**Biaxial strain in the (001) plane required for a given in-plane stress of ZnS (zinc blende)**

This search looks for the biaxial strain in the (001) plane that gives ZnS (zinc blende) an in-plane stress of -1.7 GPa, allowing 0.2 GPa. All runs are done in MACE 0.3.16 with MACE-MPA-0. Runs are possible only at the following settings: -2, -1, +1 and +2 %.

Run 1 is made at +2 %. Result: 1.5 GPa. So far the result is too high. It is known that more stretching needs more tensile stress. The next setting is therefore -1 %, and it yields -0.8 GPa. Fitting a straight line to the last two results puts the target near -2.2 %. The run is made at -2 %, the nearest available setting, and gives -1.6 GPa. That lies within the tolerance, so no further run is needed. Total: three runs.